We want the volume per atom of Zn2SeS (P3m1) to equal 20.77 Å³, within 0.03 Å³. The setting we vary is the biaxial strain in the (0001) plane. Each run is an LDA calculation in VASP 6.6.1. Only the following settings can be chosen for a run: 0, +0.75, +1.5 and +2.25 %.

The first run is at 0 %. It gives 20.15 Å³. The current value is too low. Here the physics helps, since stretching a crystal usually gives it more volume. The next setting is therefore +1.5 %. It gives 20.57 Å³. From the last two runs, a linear estimate gives about +2.21 %. The nearest available setting is +2.25 %. It yields 20.79 Å³. This is within the tolerance. So the search stops here.